For NiCu4AgSn2 (R3m), the density should reach 9.741 g/cm³, within 0.020 g/cm³. The pressure needed is found with WC in SIESTA. Calculations are available only at 0, 2, 4 and 8 GPa.

At 8 GPa, the first run gives 9.967 g/cm³. So far the result is too high, and pressure raises the density. The search therefore continues with 4 GPa, giving 9.738 g/cm³. That is close enough to 9.741 g/cm³. The search needed two runs in all. Interpolation between the runs puts exactly 9.741 g/cm³ at about 4.05 GPa.